Which of 11 crystals of three elements attains a band gap of 3.18 eV, within a tolerance of 0.10 eV? Candidates are calculated in turn, at the AM05 level in VASP. All structures had been relaxed beforehand at the PBE level.

Each candidate's mean atomic mass is known from the outset and appears in the table that follows.

| candidate | mean atomic mass (u) |
|---|---|
| K2ReCl6 (Fm-3m) | 53 |
| Pb2SO5 (C2/m) | 66 |
| ScAlN2 (P3m1) | 25 |
| Ba2MgCl6 (P-3m1) | 57 |
| Pt2SiGe (Pmc2_1) | 123 |
| LaOs4Sb12 (Im-3) | 139 |
| HfMoN2 (P-6m2) | 76 |
| ZnGeN2 (Pna2_1) | 42 |
| TiRuO4 (P-42_1m) | 35 |
| AlGa3O6 (R3) | 33 |
| Na2WSe4 (P-62m) | 78 |

Among crystals of three elements, a higher mean atomic mass has generally gone together with a smaller band gap in earlier results. The search makes use of this.

The first candidate is LaOs4Sb12, whose band gap comes out at 0.00 eV.

The next candidate, Pb2SO5, has a lower mean atomic mass, namely 66 u, since the last result was too low. Its value is 3.15 eV.

As the value lies within the tolerance of the target, this crystal is the one sought, found after two runs.